# Selecting from crystals of four elements by minimum direct gap

Sought is the one among 13 crystals of four elements whose minimum direct gap equals 3.563 eV within 0.100 eV. Each candidate is calculated in turn with rVV10 using VASP. Before these calculations, all structures had been relaxed with r2SCAN. For each candidate, the table gives the known mean atomic mass.

```
candidate	structure	mean atomic mass (u)
CaTi2PbO6	P4mm	43.9
ZrSnPb2O6	P4/mmm	72.0
K2AgSbBr6	Fm-3m	78.7
AgHgAsTe3	Cc	127.7
Sr2ZrSnO6	I4/m	48.1
Sr2TiSnO6	Fm-3m	43.8
ZrTiPb2O6	P4/mmm	64.9
SrHfAl2O6	R32	41.6
Al2GaIn2P5	R3m	50.8
LaLuAl2O6	P-3m1	46.4
MgGaInO4	R3m	39.0
BaSn2PbO6	P4/mmm	67.8
LuScAl2O6	P2_1/c	37.0
```

Earlier results for crystals of four elements show that those with a higher mean atomic mass mostly have a smaller minimum direct gap. This guides the choice of candidates.

Starting with SrHfAl2O6, the calculation gives 3.781 eV. The next candidate, LaLuAl2O6, has a higher mean atomic mass (46.4 u), as the last result was too high. It gives 3.619 eV. With this crystal found, the search is complete after two runs.